Using TM in VASP 6.6.1, we look for the share of Cd replaced by Mg at which CdS (zinc blende) reaches a lattice parameter a of 5.63 Å, allowing 0.01 Å either way. The available settings are 0, 25, 50, 75 and 100 %, and no others can be run.

We start at 75 % and get 5.69 Å. That is too high, and from one run we cannot tell which way to go, so the second run is at 50 %. It gives 5.74 Å. That moved away from the target, so we switch to the other side and try 100 %. The result is 5.63 Å. With that, the result is inside the tolerance and no further runs are needed.